Which of 13 films that contain oxygen has an ionisation energy of 8.94 eV, within 0.20 eV? To find out, we calculate the ionisation energy with optB88-vdW in SIESTA, one candidate at a time.

The mean nearest-neighbour distance of every candidate is known from previous calculations. Here they are:

```json
[
  {"candidate": "Sr2PdO3(001)", "crystal structure": "–", "film": "13 Å, Sr at the surface", "mean nearest-neighbour distance (Å)": 2.195},
  {"candidate": "Cd2SnO4(010)", "crystal structure": "Pbam", "film": "5.1 Å", "mean nearest-neighbour distance (Å)": 2.136},
  {"candidate": "SiO2(100)", "crystal structure": "P4_2/mnm", "film": "4.2 Å", "mean nearest-neighbour distance (Å)": 1.718},
  {"candidate": "ZnO(10-10)", "crystal structure": "wurtzite", "film": "5.7 Å", "mean nearest-neighbour distance (Å)": 1.902},
  {"candidate": "ZrO2(001)", "crystal structure": "I4_1/amd", "film": "5.3 Å", "mean nearest-neighbour distance (Å)": 2.089},
  {"candidate": "SrCaPdO3(001)", "crystal structure": "–", "film": "13 Å, Ca at the surface", "mean nearest-neighbour distance (Å)": 2.167},
  {"candidate": "Rh2O3(0001)", "crystal structure": "R-3c", "film": "9.2 Å", "mean nearest-neighbour distance (Å)": 1.997},
  {"candidate": "Zn3CdO4(10-10)", "crystal structure": "–", "film": "11 Å, Cd at the surface", "mean nearest-neighbour distance (Å)": 2.003},
  {"candidate": "CuAgO(100)", "crystal structure": "P4_322", "film": "4.4 Å", "mean nearest-neighbour distance (Å)": 1.939},
  {"candidate": "HfO2(010)", "crystal structure": "P2_12_12", "film": "10.3 Å", "mean nearest-neighbour distance (Å)": 2.017},
  {"candidate": "MgZn3O4(10-10)", "crystal structure": "–", "film": "11 Å, Mg at the surface", "mean nearest-neighbour distance (Å)": 1.954},
  {"candidate": "BaSrPdO3(001)", "crystal structure": "–", "film": "13 Å, Ba at the surface", "mean nearest-neighbour distance (Å)": 2.225},
  {"candidate": "CdSnO3(100)", "crystal structure": "C2/m", "film": "5.8 Å", "mean nearest-neighbour distance (Å)": 2.128}
]
```

For films that contain oxygen, earlier results show that mean nearest-neighbour distance and ionisation energy tend to move in opposite directions: a larger mean nearest-neighbour distance mostly means a lower ionisation energy. We use this to pick the next candidate.

The search begins with ZrO2(001), giving 5.85 eV. That is too low, so the next pick has a smaller mean nearest-neighbour distance: ZnO(10-10), at 1.902 Å. It gives 5.95 eV. Since the value falls short, we look for a smaller mean nearest-neighbour distance and choose SiO2(100), with 1.718 Å. Its result is 9.07 eV. So this is the crystal we set out to find, and it took three runs to get there.